## Finding a crystal with a given minimum direct gap among crystals that contain strontium

The aim is to find, among 11 crystals that contain strontium, one with a minimum direct gap of 1.821 eV, within a tolerance of 0.100 eV. The calculations use PBEsol in Quantum ESPRESSO and are done one candidate at a time. We already have the formation energy of every candidate from earlier calculations. These values are:

| candidate | formation energy (eV/atom) |
|---|---|
| BaSrTi2O6 (R3m) | −3.24 |
| SrZn2N2 (P-3m1) | −0.39 |
| SrMgO2 (Pnma) | −2.73 |
| Sr2TeSe (R-3m) | −1.90 |
| Sr3SbN (Pm-3m) | −1.01 |
| SrTi2PbO6 (I-42m) | −2.83 |
| SrLaInO4 (I4mm) | −2.58 |
| SrCaZr2O6 (P4mm) | −3.31 |
| SrTe (rock salt) | −1.74 |
| BaSrHfTiO6 (F-43m) | −3.35 |
| SrCa2P2 (P-3m1) | −1.16 |

Among crystals that contain strontium, a higher formation energy has mostly gone with a smaller minimum direct gap in earlier results. We use this to pick the next candidate.

The first candidate is Sr3SbN, whose minimum direct gap comes out at 0.187 eV. Too low. Moving to a lower formation energy, the search takes SrLaInO4, at −2.58 eV/atom, which returns 3.679 eV. A straight line through the two latest results meets the target at a formation energy of about −1.74 eV/atom, so the next candidate is SrTe, at −1.74 eV/atom. It yields 2.332 eV. A linear estimate from the last two results points to a formation energy of about −1.42 eV/atom. The closest candidate left is SrCa2P2, at −1.16 eV/atom. It gives 1.845 eV. That matches the target of 1.821 eV, so this crystal is the one sought.